To determine at which biaxial strain in its plane the band gap of SnSeS (single layer) comes to 0.851 eV (within 0.005 eV), we performed a series of PBEsol calculations with SIESTA 5.4.2. Runs can be carried out only at 0, +0.75, +1.5 and +3 %, with no intermediate settings.

Starting at +1.5 %, we obtain 0.914 eV. This exceeds the target, so a second run at +0.75 % was needed to see which way to proceed, and it gives 0.887 eV. From a straight line through the last two points, the target should lie at roughly -0.25 %. The run at 0 %, the nearest setting available, yields 0.854 eV. The value is within the tolerance, which ends the search.